**Crystals of space group R-3m: looking for a chosen formation energy**

We look for a crystal with a formation energy of -0.442 eV/atom, give or take 0.100 eV/atom, among 16 crystals of space group R-3m. The formation energy is computed for one candidate after another, with SevenNet-0 in SevenNet 0.13.0.

Earlier calculations give the mean nearest-neighbour distance of each candidate, listed below.

```
candidate,mean nearest-neighbour distance (Å)
Zr2NO,2.29
LiSbF4,2.17
Ti3CrCu2S8,2.31
DyScTe2,2.96
YAgF4,2.31
TiSn3Te8,2.85
TiCo2RuSi4,2.41
TiCrC2,2.07
Y3AlN4,2.34
Y3InN4,2.43
Y3GaN4,2.37
CaSi2,2.65
Zn2AlIn3O8,2.03
BaReF6,2.09
Zr3Mo2,2.79
Fe2CoNi,2.51
```

Among crystals of space group R-3m, a larger mean nearest-neighbour distance has mostly gone with a higher formation energy in earlier results. We use that to guide the choice.

First up is YAgF4, with a formation energy of -3.016 eV/atom. Too low a value calls for a larger mean nearest-neighbour distance. The candidate TiSn3Te8, with 2.85 Å, is calculated next and gives -0.330 eV/atom. A straight line through the last two results puts the target at a mean nearest-neighbour distance of about 2.83 Å. Of the candidates left, Zr3Mo2 comes nearest (2.79 Å), and it gives -0.081 eV/atom. With Zr3Mo2, the result went the wrong way despite the rule of thumb. The mean nearest-neighbour distance is not the whole story, but we continue. Being too high, this points towards a smaller mean nearest-neighbour distance. The candidate CaSi2, with a mean nearest-neighbour distance of 2.65 Å, gives -0.387 eV/atom. This is the crystal we were looking for, so the search stops here.